Finding the biaxial strain in the (001) plane that gives Na2CO3 (C2/m) a chosen minimum direct gap

We want to find the biaxial strain in the (001) plane at which Na2CO3 (C2/m) has a minimum direct gap of 4.899 eV, give or take 0.010 eV. To get there we run r2SCAN calculations in VASP. The list of possible settings is short: -1.5, 0, +1.5 and +3 %. Nothing outside that list can be run.

The first run is at 0 %, and it gives 4.961 eV. The value is above the target, and one point doesn't show us the direction. A second run at +3 % gives 4.869 eV.

From the last two runs, a linear estimate says about +2.0 %. We go to +1.5 %, as close as we can get, and the result is 4.928 eV. We end up with +1.5 % and +3 %, two neighbouring settings whose results bracket 4.899 eV without either falling within the tolerance. The closer one is +1.5 %, at 4.928 eV. A straight line between them crosses the target at about +2.2 %.

Every run mentioned so far appears in the table below, earliest first.

| strain (%) | minimum direct gap (eV) |
|---|---|
| 0 | 4.961 |
| 3 | 4.869 |
| 1.5 | 4.928 |